Which of 14 crystals that contain aluminium has a shear modulus of 111.48 GPa, within 4.00 GPa? The shear modulus is calculated with PET-OMat-S in UPET, one candidate at a time. The table below lists the mean nearest-neighbour distance of each candidate from earlier calculations.

| candidate | mean nearest-neighbour distance (Å) |
|---|---|
| Al2CoNi (Cmmm) | 2.48 |
| NbAl5 (P6_322) | 2.82 |
| AlFe2Re (Heusler) | 2.52 |
| Al2In3Sb3As2 (Imm2) | 2.69 |
| AlIn5P2N4 (Cm) | 2.17 |
| Al4HgAs4Se (R3m) | 2.48 |
| AlCoNi2 (R3m) | 2.46 |
| Al5GaN6 (P31m) | 1.91 |
| Al2GaIn3Sb3As3 (P31m) | 2.65 |
| TiAlRu6 (Pmm2) | 2.63 |
| Al2GaIn2N5 (C2) | 1.97 |
| AlFe5Si4 (P4/mmm) | 2.37 |
| LaAlO3 (R-3c) | 2.04 |
| Al3Co2Ir (P4/mmm) | 2.50 |

For crystals that contain aluminium, earlier results indicate that the shear modulus is mostly lower where the mean nearest-neighbour distance is larger. The choice of candidates follows this.

Starting with Al5GaN6, the result is 121.72 GPa. This is too high, so a crystal with a larger mean nearest-neighbour distance is next: LaAlO3, with a mean nearest-neighbour distance of 2.04 Å. It gives 115.16 GPa. This result lies within the tolerance, so this crystal is the one looked for.